# Finding the pressure that gives Cs2SrV4O12 (P4/mmm) a chosen volume per atom

We want to find the pressure at which Cs2SrV4O12 (P4/mmm) has a volume per atom of 17.4 Å³, give or take 0.1 Å³. To do so, we run calculations with PBE in SIESTA. The calculations can only be carried out at a fixed set of settings, namely 0, 1.5, 3 and 6 GPa.

Starting at 0 GPa, the calculation returns 19.1 Å³. With the current result too high, physics offers a clear hint: pressure lowers the volume per atom. Following that hint, the search moves to 1.5 GPa, which gives 18.6 Å³. Drawing a straight line through the two most recent results points to about 5.1 GPa. We take the closest setting, 6 GPa, and get 17.4 Å³. This is close enough to the target of 17.4 Å³, so the search stops after three runs.